**Search among crystals of three elements for a given mean nearest-neighbour distance**

This memo covers a search through 11 crystals of three elements for a mean nearest-neighbour distance of 2.6576 Å, with a tolerance of 0.0400 Å. I run TPSS calculations in VASP on one candidate at a time. For each candidate I already have the mean atomic mass:

| candidate | structure | mean atomic mass (u) |
|---|---|---|
| PbSnS2 | P4/mmm | 97.5 |
| Al2SbAs | R3m | 62.7 |
| In5As4P | Cm | 90.5 |
| Lu2InN3 | P-3m1 | 84.5 |
| Ga2Si2O7 | C2/m | 28.0 |
| WSi2C3 | P3m1 | 46.0 |
| HfSnO3 | cubic perovskite | 69.0 |
| Ga5InN6 | P3m1 | 45.6 |
| Ca2ZnN2 | I4/mmm | 34.7 |
| SrAl2Si2 | P-3m1 | 39.6 |
| Pb2SeS | P4/mmm | 131.4 |

Earlier results for crystals of three elements show that those with a higher mean atomic mass mostly have a larger mean nearest-neighbour distance. I used this to guide the choice.

The first calculation, for HfSnO3, gives a mean nearest-neighbour distance of 2.2294 Å.

That is too low, so the next candidate should have a higher mean atomic mass. I chose PbSnS2, whose mean atomic mass is 97.5 u. It gives 2.9500 Å.

From the last two runs, a straight line reaches the target at a mean atomic mass of about 85.9 u. I took Lu2InN3 (84.5 u), the nearest one left, and got 2.3153 Å.

A linear estimate from the last two results points to a mean atomic mass near 91.5 u. The closest remaining crystal is In5As4P, at 90.5 u, which gives 2.6342 Å.

That matches the target of 2.6576 Å, and the search ends after four runs.